Among 12 crystals that contain indium, which one comes to a band gap of 2.186 eV, within 0.090 eV? To find out, PBEsol calculations are run in VASP, one crystal at a time. For each candidate, the mean nearest-neighbour distance is already available from earlier work. The table lists them.

```
candidate    structure  mean nearest-neighbour distance (Å)
GaIn3N4           R-3m                                 2.26
Zn2InAgTe4       I-42m                                 2.68
Al7InN8         P4/mmm                                 2.00
Sc6AlInN8           P2                                 2.18
GaInCu2S4        I-42m                                 2.30
InCuAg           P-6m2                                 2.65
In5Ag3Sn3Sb       Amm2                                 2.86
Sr2InSbO6       P4/mmm                                 2.15
GaInTe3           C2/m                                 2.78
In3Ni2Au          Cccm                                 2.65
Al4In2As5P          Cm                                 2.46
Al3InB2N6           P1                                 1.71
```

Earlier results for crystals that contain indium show that those with a larger mean nearest-neighbour distance mostly have a smaller band gap. This guides the choice of the next candidate.

For Al4In2As5P, the first candidate, the result is 1.182 eV. Below the target. Next is Sc6AlInN8, with a mean nearest-neighbour distance of 2.18 Å, which is smaller. The calculation gives 0.649 eV. Against expectation, the result for Sc6AlInN8 is further off. So more than the mean nearest-neighbour distance matters, and we keep searching. Since the value lies below the target, we take Al3InB2N6, whose mean nearest-neighbour distance is smaller at 1.71 Å. Its result is 3.139 eV. A linear estimate through the last two points gives a mean nearest-neighbour distance of about 1.89 Å. The remaining crystal closest to that is Al7InN8, at 2.00 Å. It comes out at 2.190 eV. The result is within the tolerance. This is the crystal we were searching for.